## Al4GaInN6 (Cm): reaching a set volume per atom by adjusting strain along [010] under uniaxial stress

This part concerns Al4GaInN6 (Cm). Using SevenNet-l3i5 calculations in SevenNet 0.13.0, I search for the strain along [010] under uniaxial stress at which its volume per atom is 11.526 Å³, give or take 0.006 Å³. Runs are possible only at -2.25, -1.5, -0.75 and 0 %, so the answer has to come from these settings.

My first calculation was at 0 %. The result is 11.615 Å³. The value so far was too high. Since stretching a crystal usually gives it more volume, I moved to -1.5 %, on the side this points to, and obtained 11.530 Å³. This result lies within the tolerance, and I ended the search at this point.